This search runs through 10 films that contain niobium, one PET-MAD-S 1.6+D3(BJ) calculation in UPET 0.3.1 at a time, until a surface energy of 2.6 J/m², within 0.1 J/m², turns up.

The following table collects the mean nearest-neighbour distance of each candidate, as known from earlier calculations.

```
candidate       crystal structure    film  mean nearest-neighbour distance (Å)
LaNbO4(010)                  C2/c  11.4 Å                               1.9493
NbVBi2O8(100)               I-4m2   3.7 Å                               1.8498
MgNb2S4(001)                 Pnnm   8.4 Å                               2.4096
NbAlO4(100)                  C2/m   5.8 Å                               1.8369
NbVO5(100)                 Pmn2_1   3.7 Å                               1.7364
Ba2LaNbO6(010)               C2/m  12.3 Å                               2.1540
NbP(110)                   I4_1md   5.9 Å                               2.4542
NbNO(110)                  I4_1md   5.6 Å                               1.8800
NbAs(110)                  I4_1md   6.1 Å                               2.5512
NbO2(110)                  I4_1/a   3.4 Å                               1.9291
```

Earlier data on films that contain niobium suggest that the mean nearest-neighbour distance and the surface energy rise together: a larger mean nearest-neighbour distance mostly comes with a higher surface energy. The choice of candidates follows this.

The first candidate is NbAlO4(100), and its surface energy comes out at 0.9 J/m².

To raise the value, we try NbP(110), with a mean nearest-neighbour distance of 2.4542 Å, which is larger. It returns 2.6 J/m².

This crystal fits the target, and the search finishes after two runs.